Screening crystals of space group R3 for a target band gap

We have 11 crystals of space group R3 and want the one whose band gap is 3.056 eV, give or take 0.100 eV. Each candidate is calculated separately with PBE in Quantum ESPRESSO 7.5.

Earlier calculations give the following formation energies for the candidates:

```
candidate	formation energy (eV/atom)
Hf3Si3N8	-1.137
Ta2PbO6	-2.534
Co3PtSi3Ge	-0.383
Zr3Ge3N8	-0.594
KNiP3O9	-2.000
AlIn5N6	-0.133
Ga3In3WO12	-1.715
Ge3Sn3P8	0.197
LaGa2BiO6	-2.046
In3BiO6	-1.379
CsKSnH6O6	-1.304
```

Earlier results for crystals of space group R3 show that those with a higher formation energy mostly have a smaller band gap. That is a useful guide when choosing the next candidate. First up is Zr3Ge3N8, with a band gap of 1.189 eV. The result is below the target, so I moved to a crystal with a lower formation energy, namely KNiP3O9 (-2.000 eV/atom). That gives 1.681 eV. To bring the value up, the next candidate needs a lower formation energy. That is Ta2PbO6, with -2.534 eV/atom, which gives 3.080 eV. So this crystal is the one, found after three runs.